Finding the thickness of a film with (10-10) faces that gives ZnS (P6_3mc) its wanted electron affinity

For ZnS (P6_3mc), we search for the thickness of a film with (10-10) faces that brings the electron affinity to 3.821 eV, within 0.010 eV. Each run uses PBE in GPAW. The available runs use 6.7, 10, 13.3 and 16.7 Å, and nothing lies in between.

Starting at 16.7 Å, we find 4.021 eV. The search starts at the end of the available range, but the value there is too high. As a result, every remaining candidate lies on one side, and 13.3 Å comes next. It yields 4.001 eV. We continue in the same direction to 10 Å, since the last step did not go far enough. The result is 3.952 eV. The direction is right, the step too small. At 6.7 Å, further along, we obtain 3.822 eV. With this value inside the tolerance, no further run is needed.